This search looks for the biaxial strain in the (001) plane that brings the density of Ti2N (rutile) to 4.93 g/cm³ within 0.01 g/cm³, using VASP with PBE. You can choose from -1, -0.5, 0, +0.5 and +1 %. Other settings cannot be run.

The first run, at 0 %, gives 4.89 g/cm³. So far the value is too low, and stretching a crystal usually lowers its density. That points to -1 % as the next setting, and it gives 4.97 g/cm³. A straight line through the last two runs reaches the target at about -0.50 %. The nearest available setting is -0.5 %, which gives 4.93 g/cm³. The result falls within the tolerance, which completes the search.